**A worked search: the maximum zone-centre phonon frequency without LO shift of crystals of four elements**

Which of 12 crystals of four elements had a maximum zone-centre phonon frequency without LO shift of 780 cm⁻¹, within 40 cm⁻¹? To find out, we calculated the maximum zone-centre phonon frequency without LO shift of one candidate at a time, using MACE-MPA-0 in MACE 0.3.16.

We already had the mean atomic mass of all candidates, as shown in the table below.

```json
[
  {"candidate": "Li2MnCoP2", "structure": "P-4m2", "mean atomic mass (u)": 32},
  {"candidate": "ZrHf2Pb3O9", "structure": "P-3m1", "mean atomic mass (u)": 81},
  {"candidate": "Sr3HfTi2O9", "structure": "P4/mmm", "mean atomic mass (u)": 45},
  {"candidate": "ZnCdSeO", "structure": "I2_12_12_1", "mean atomic mass (u)": 68},
  {"candidate": "Ca2MgOsO6", "structure": "Fm-3m", "mean atomic mass (u)": 39},
  {"candidate": "Ba2LaAu3O7", "structure": "Pmmm", "mean atomic mass (u)": 86},
  {"candidate": "Ca2AlSbO6", "structure": "Fm-3m", "mean atomic mass (u)": 32},
  {"candidate": "Na7AgB4O10", "structure": "P1", "mean atomic mass (u)": 21},
  {"candidate": "Ag2SnPbO4", "structure": "P-6m2", "mean atomic mass (u)": 76},
  {"candidate": "Al3In2Sb4As", "structure": "R3m", "mean atomic mass (u)": 87},
  {"candidate": "Na3NbH6O7", "structure": "R3", "mean atomic mass (u)": 16},
  {"candidate": "HfTiSi3Ge", "structure": "C2", "mean atomic mass (u)": 64}
]
```

Our choice was guided by earlier results for crystals of four elements. In those, a higher mean atomic mass had mostly come with a lower maximum zone-centre phonon frequency without LO shift.

As the first candidate we took HfTiSi3Ge. The result was 320 cm⁻¹.

The result was below the target. We therefore picked Sr3HfTi2O9, with a lower mean atomic mass of 45 u, and got 804 cm⁻¹.

This crystal met the target of 780 cm⁻¹ within the tolerance, so we stopped.